The question was which of 10 crystals of four elements has a minimum direct gap of 1.246 eV, within 0.200 eV. I calculated the minimum direct gap one candidate at a time with HSE06@PBE in GPAW 26.7.0. The crystal structures were relaxed with PBEsol before these calculations.

The mean atomic mass was already known for every candidate, as listed below.

```
candidate           mean atomic mass (u)
Hf4Hg3SnO12 (Im-3)                  81.3
Li2TaNbO6 (P4/m)                    38.4
MgZnW2O8 (P2)                       48.8
HfIn2GeO7 (Cm)                      53.9
CaSbCN (R3m)                        47.0
K2Ag2TeSe (P4mm)                    83.4
BaMgC2O6 (R-3m)                     28.2
Al2SiGeO7 (Cm)                      24.2
KLuZnH6 (P3m1)                      31.7
InBAsP (Pmn2_1)                     57.9
```

Earlier results for crystals of four elements show that those with a higher mean atomic mass mostly have a smaller minimum direct gap, so I used that to guide the choice.

1. I started with HfIn2GeO7, which gave 4.137 eV.
2. To bring the value down, I chose K2Ag2TeSe, with a higher mean atomic mass of 83.4 u, and it gave 1.444 eV.

Since this is within the tolerance, this crystal is the answer, found after two runs.